For BN (zinc blende), the thickness of a film with (110) faces required to bring the minimum direct gap to 3.060 eV, within 0.010 eV, was established by a series of PBE calculations with Quantum ESPRESSO 7.5. Runs can be performed only at the settings 5.1, 7.7, 10.3 and 12.8 Å, and no intermediate values are accessible.

A value of 3.024 eV resulted from the initial run at 12.8 Å. The first run was performed at an end of the range of settings and fell short of the target. The remaining candidates therefore lay on one side only, and the calculation was repeated with 10.3 Å, giving 3.029 eV. As the target had not yet been reached, the setting was moved further to 7.7 Å, where 3.064 eV was obtained. This result agrees with the target within the tolerance, so that no further runs were required.

All runs described above are listed in the following table in the order in which they were performed.

```
thickness (Å)	minimum direct gap (eV)
12.8	3.024
10.3	3.029
7.7	3.064
```